At which biaxial strain in the (001) plane does ZnSnAs2 (I-42d) have an in-plane stress of 0.44 GPa, to within 0.10 GPa? Calculations with r2SCAN in the unnamed plane-wave code are used to answer this. For now, the runs are limited to the settings -1, -0.5, +0.5 and +1 %.

A first run at −1 % comes out at −1.00 GPa. At present the value is too low. Physics tells us that more stretching needs more tensile stress, so +0.5 % comes next. Its result is 0.46 GPa.

The search is complete after two runs, since the value meets the tolerance. Exactly 0.44 GPa would correspond to about +0.479 %, interpolated between the runs.